The task is to find, among 13 films that contain nitrogen, one with an ionisation energy of 3.07 eV within 0.10 eV. Candidates are calculated one by one with r2SCAN in VASP. The table gives the band gap of the candidates, known from earlier calculations.

| candidate | crystal structure | film | band gap (eV) |
|---|---|---|---|
| NaTaN2(11-20) | R-3m | 6.2 Å | 1.87 |
| AlBN2(11-20) | R3m | 5.7 Å | 3.17 |
| AlGa5N6(10-10) | P31m | 4.8 Å | 1.72 |
| Sc4AlGaN6(010) | C2/m | 13.8 Å | 0.97 |
| Sc2AlN3(001) | I4/mmm | 13.1 Å | 0.52 |
| ScAlN2(010) | Cm | 5.1 Å | 2.38 |
| ScGaN2(11-20) | P3m1 | 5.0 Å | 1.85 |
| CaLiN(010) | Pnma | 7.3 Å | 1.02 |
| Si2N2O(110) | Cmc2_1 | 9.4 Å | 4.22 |
| H4BrN(110) | P-43m | 14.0 Å | 4.40 |
| Al2GaB3N6(10-10) | P31m | 12.8 Å | 2.96 |
| Sc4AlN5(010) | Immm | 8.9 Å | 0.76 |
| GaAlN2(100) | Pca2_1 | 5.4 Å | 2.62 |

Earlier results for films that contain nitrogen show that those with a larger band gap mostly have a higher ionisation energy. This guides the choice among the candidates.

The first candidate is ScAlN2(010), with an ionisation energy of 4.50 eV. The result is too high. A crystal with a smaller band gap follows, Sc4AlGaN6(010) at 0.97 eV, and gives 3.43 eV. Since the value lies above the target, Sc2AlN3(001) is chosen next for its smaller band gap of 0.52 eV. It yields 3.12 eV. This is the crystal that was looked for, and the search stops here.